For NbSi2 (I4/mmm), the question is which biaxial strain in the (001) plane gives a mean nearest-neighbour distance of 2.6500 Å, within 0.0020 Å. Calculations with LDA, run in VASP, are used to answer it. The data set covers the settings -0.5, 0, +0.5 and +1 % and no others.

The search starts at +0.5 %, and the value there is 2.6714 Å. Because stretching a crystal usually moves its atoms apart, a result that is too high tells us which side to search on. The next run uses 0 % and gives 2.6612 Å.

A straight line through the last two runs reaches the target at about -0.55 %. The nearest available setting is -0.5 %, which gives 2.6510 Å. This is close enough to 2.6500 Å to stop, after three runs in total.